Finding the biaxial strain in the (0001) plane that gives MoTe2 (P6_3/mmc) a chosen in-plane stress

In this example, the question is at which biaxial strain in the (0001) plane the in-plane stress of MoTe2 (P6_3/mmc) reaches -1.6 GPa, within 0.3 GPa. To answer it, we run calculations with LDA in CP2K 2026.2. You cannot pick any value you like here. Runs are possible at -2, -1, +1 and +2 %, and at no other settings.

Starting at +2 %, the result is 3.1 GPa.
So far the value is too high. Since more stretching needs more tensile stress, the next setting should lie on the side this points to, so we try -1 %. It gives -1.7 GPa.
We are now within the tolerance, which ends the search after two runs.